The question here is which pressure gives Mg2Cd2TeS3 (Pmmm) a lattice parameter c of 7.7573 Å, within 0.0100 Å. I calculated it with AM05 in SIESTA. The only settings available for runs are 0, 2, 4 and 8 GPa.

First run: 4 GPa, result 7.6996 Å. The result so far is too low. Since pressure usually shortens the lattice parameters, I moved to 0 GPa, which gives 7.8271 Å. From a linear estimate over the last two runs, the target should be near 2.2 GPa. The nearest setting I can use is 2 GPa: 7.7595 Å. This meets the target of 7.7573 Å within the tolerance, and I stopped after three runs.

Here are all the runs described above, in the order I made them.

<table>
<tr><th>pressure (GPa)</th><th>c (Å)</th></tr>
<tr><td>4</td><td>7.6996</td></tr>
<tr><td>0</td><td>7.8271</td></tr>
<tr><td>2</td><td>7.7595</td></tr>
</table>